Which of 13 crystals of space group Amm2 reaches a bulk modulus of 186 GPa, within 9 GPa? Each candidate is calculated in turn with r2SCAN in the unnamed plane-wave code.

Earlier calculations supply the volume per atom of the candidates, which the table below collects.

| candidate | volume per atom (Å³) |
|---|---|
| W2Si3Ge | 13.82 |
| NbGaPb2O6 | 12.87 |
| ScVPb2O6 | 13.72 |
| Ta2MoCN2 | 11.34 |
| Mo2SiGe3 | 14.62 |
| Zr2TeSe | 22.14 |
| Ba2TiSnO6 | 13.62 |
| Ta2NbCN2 | 11.63 |
| MgZnGe4O10 | 10.62 |
| MgZnSn4O10 | 13.02 |
| Al2In2Sb3As | 30.43 |
| MgZnSi4O10 | 9.52 |
| Al4AsP3 | 21.11 |

For crystals of space group Amm2, earlier results show that a larger volume per atom mostly goes with a lower bulk modulus, and this guides the choice.

Starting with Ba2TiSnO6, the result is 137 GPa.

Since the result is too low, MgZnGe4O10 is taken next, with its smaller volume per atom of 10.62 Å³. It gives 193 GPa.

With 193 GPa, MgZnGe4O10 meets the target of 186 GPa after two runs.